For Ga2O3 (R-3c), the question is which biaxial strain in the (10-10) plane yields a maximum zone-centre phonon frequency without LO shift of 731.7 cm⁻¹ within 3.0 cm⁻¹. Calculations with PBEsol, carried out in the unnamed code, provide the answer. No settings other than -3.6, -2.4, -1.2 and 0 % were considered in the runs.

The search opens with a run at 0 %, which gives 671.5 cm⁻¹.

With the extreme setting already giving too low a value, the search can only proceed in one direction. The next run therefore uses -1.2 %, and the value it gives is 689.1 cm⁻¹.

The last two runs, joined by a straight line, point to roughly -4.1 %. At -3.6 %, the closest setting available, the value is 731.7 cm⁻¹.

That result is close enough to the target, so no further runs are needed. In total the search took three runs.